## Search over pressure for a chosen lattice parameter a of MoN (NiAs type)

This section searches for the pressure at which MoN (NiAs type) has a lattice parameter a of 2.844 Å, within 0.001 Å. The runs use PBE in VASP. At present, the runs are limited to 0, 2.5, 5, 7.5 and 10 GPa.

The search opens with a run at 0 GPa, which gives 2.860 Å. So far the result is too high, and pressure usually shortens the lattice parameters. This points to 2.5 GPa as the next setting. It gives 2.852 Å. A straight line through the last two runs reaches the target at about 5.0 GPa. The nearest available setting is 5 GPa, which gives 2.844 Å. Since this lies within the tolerance of the target, no further runs are needed.